We wanted to find the biaxial strain in the (001) plane at which GaSb (zinc blende) had a mean nearest-neighbour distance of 2.656 Å, give or take 0.001 Å. For that we ran PBEsol in GPAW 26.7.0. Only the settings -1, 0, +1 and +2 % are admissible for the calculations.

At -1 %, the starting point, the calculation gave 2.637 Å.

At this point the value was too low. We knew that stretching a crystal usually moves its atoms apart, so we moved to +1 %, which gave 2.656 Å.

This result was close enough to the target of 2.656 Å, and the search ended after two runs.